This entry searches 12 crystals that contain boron for a formation energy of -2.58 eV/atom. A deviation of 0.07 eV/atom is accepted. Each candidate is calculated in turn with LDA in CP2K. The volume per atom of every candidate is known from earlier calculations. It is listed below.

| candidate | volume per atom (Å³) |
|---|---|
| AlBSb2 (P3m1) | 22.67 |
| ScBSe3 (I-4m2) | 19.44 |
| BPS2O2 (C2) | 14.35 |
| Ga2BP3 (P3m1) | 16.85 |
| BN (Fmm2) | 8.84 |
| Al5BPN5 (P3m1) | 10.47 |
| B4SbAsP2 (Pmm2) | 13.17 |
| AlBN2 (P-62m) | 10.64 |
| Sc2AlB3N6 (P3m1) | 10.26 |
| InB3P2N2 (P-6m2) | 14.36 |
| AlGa2BN4 (R3m) | 9.60 |
| B2O3 (P3_121) | 8.61 |

This search draws on earlier results for crystals that contain boron. In those, the formation energy was mostly higher when the volume per atom was larger. The next candidate is chosen accordingly. The search starts with ScBSe3. The result is -0.72 eV/atom. The value is too high. The search moves to a smaller volume per atom. For Sc2AlB3N6, with 10.26 Å³, the result is -0.85 eV/atom. This is above the target. The next candidate should have a smaller volume per atom. The choice is B2O3 (8.61 Å³), which gives -2.62 eV/atom. This is the crystal sought. The search stops after three runs.